A screen of crystals of space group F-43m that contain tin for a chosen degree of spin polarisation near the Fermi level

Using PBE in GPAW, the degree of spin polarisation near the Fermi level was computed candidate by candidate to find, among 10 crystals of space group F-43m that contain tin, one at 58 % within 2 %. Prior calculations supplied the volume per atom for the candidates, which is tabulated as follows.

```
candidate,volume per atom (Å³)
MnInNiSn,18.26
CoNi2Sn,13.08
CoCuAgSn,15.50
MnAlCoSn,15.20
MnGaNiSn,16.20
MnAlNiSn,15.66
MnAlPtSn,17.41
MnNiGeSn,16.83
MnCoNiSn,13.75
MnNiRhSn,14.88
```

The selection relied on a trend observed earlier for crystals of space group F-43m that contain tin: where the volume per atom was larger, the degree of spin polarisation near the Fermi level was mostly lower.

We began with MnCoNiSn, which gave 46 %. The result fell short of the target, so a candidate with a smaller volume per atom was calculated next. For CoNi2Sn, with 13.08 Å³, the result was 60 %. This value fell within the tolerance, so the crystal was accepted and the search was concluded.